The question was what pressure brings the Fermi velocity of Y2C (R-3m) to 2.32 ×10⁵ m/s, give or take 0.01 ×10⁵ m/s. I searched for the answer with PBEsol in the unnamed plane-wave code. I can't choose the setting freely. The runs can be done at 0, 1.5, 3, 4.5 and 6 GPa and at no other values.

I started at 6 GPa and got 2.37 ×10⁵ m/s. The value from my first run was too high, and that run had used the last setting available in that direction. That left one side only, so I tried 4.5 GPa and got 2.34 ×10⁵ m/s.

Following a straight line through the last two results, I expected the target near 3.5 GPa. So I tried 3 GPa, the nearest setting, and got 2.32 ×10⁵ m/s. Close enough to the target, so I stopped here.